Finding the biaxial strain in the (001) plane that gives Mg2Cd2Te3Se (Fmm2) a target minimum direct gap

Which biaxial strain in the (001) plane brings the minimum direct gap of Mg2Cd2Te3Se (Fmm2) to 1.287 eV, within 0.005 eV? The answer is sought with PBEsol in VASP. Calculations are available only at the following settings: 0, +0.8, +1.6 and +2.4 %.

Starting at 0 %, the run gives 1.344 eV.

Starting at an extreme setting gave a value above the target. The remaining candidates therefore all lie on one side, and +0.8 % is tried next. The result is 1.338 eV.

The direction was right, the step too small. A run at +2.4 %, further on, gives 1.237 eV.

The linear estimate from the last two runs is about +1.61 %. We take +1.6 %, the nearest setting available, and obtain 1.287 eV.

With this value inside the tolerance, no further runs are needed.

All runs from this section are collected in the following table in the order they were carried out.

\begin{tabular}{lr}
\hline
strain (\%) & minimum direct gap (eV) \\
\hline
0 & 1.344 \\
0.8 & 1.338 \\
2.4 & 1.237 \\
1.6 & 1.287 \\
\hline
\end{tabular}